# Finding a crystal with a specified density among crystals of space group Cmcm that contain oxygen

The goal is a crystal with a density of 6.97 g/cm³, within 0.20 g/cm³. The candidates are 11 crystals of space group Cmcm that contain oxygen. We compute them one after another with PBE in the unnamed plane-wave code.

The following table gives the known mean atomic mass for all candidates.

```
candidate  mean atomic mass (u)
SrHf2O5                      66
TaBi2O5                      85
SnBi2O5                      77
Na2GeO2                      30
SrTi2O4                      35
HfSi3O2                      49
Ga2O3                        37
HfNb2O5                      56
SrO                          52
MgNb2O5                      36
H6C2SO2                       9
```

Earlier results for crystals of space group Cmcm that contain oxygen show that a higher mean atomic mass mostly goes with a higher density. This trend guides the choice of candidates.

1. Our first candidate, H6C2SO2, yields 1.26 g/cm³.
2. Since the value is below the target, we try SrHf2O5, with a higher mean atomic mass of 66 u. This gives 6.97 g/cm³.

It matches 6.97 g/cm³ within the tolerance. The search ends after two runs.